For Si2GeC (R3m), we want the biaxial strain in the (0001) plane at which its density equals 3.844 g/cm³ within 0.005 g/cm³. Runs with PBE in VASP 6.6.1 settle this. Only the settings -1, -0.5, 0, +0.5 and +1 % were available for the calculations.

We start at 0 %, which gives 3.793 g/cm³.

The value so far is too low. Since stretching a crystal usually lowers its density, the next setting should lie on the side that corrects this, so we try -1 %, which gives 3.842 g/cm³.

The result is within the tolerance, so the search is complete after two runs in total.